Finding the pressure that gives GaAlSb2 (P-4m2) the wanted isotopically pure lattice thermal conductivity at 300 K

This page tracks a search: what pressure brings the isotopically pure lattice thermal conductivity at 300 K of GaAlSb2 (P-4m2) to 12.8 W/(m K), to within 0.9 W/(m K)? The calculations use PET-OMAD-S+D3(BJ) in UPET. Only 0, 2, 4 and 6 GPa are available as settings for the runs.

The first run, at 0 GPa, gives 31.4 W/(m K).

We begin at the edge of the range and get a value that is too high. This leaves one direction open, so we continue with 4 GPa and obtain 18.8 W/(m K).

Fitting a straight line to the last two runs puts the target near 5.9 GPa. We take 6 GPa, the closest setting, which yields 12.6 W/(m K).

This lies within the tolerance, so the search stops here after three runs.